**Solving for biaxial strain in the (001) plane: the mean nearest-neighbour distance of SiGe2SnO8 (P2/m)**

For SiGe2SnO8 (P2/m), we search for the biaxial strain in the (001) plane at which the mean nearest-neighbour distance equals 1.8651 Å within 0.0004 Å. All runs use PBEsol in VASP. The set of possible settings consists of -1, -0.5, 0, +0.5 and +1 % and nothing in between.

At 0 %, the first calculation yields 1.8671 Å.

The current result is too high. We use the fact that stretching a crystal usually moves its atoms apart and choose -0.5 % as the next setting. This run gives 1.8650 Å.

We accept this result, since it falls within the tolerance around the target 1.8651 Å. The search ends after two runs.

Between the runs, an interpolation places the exact value of 1.8651 Å near -0.476 %.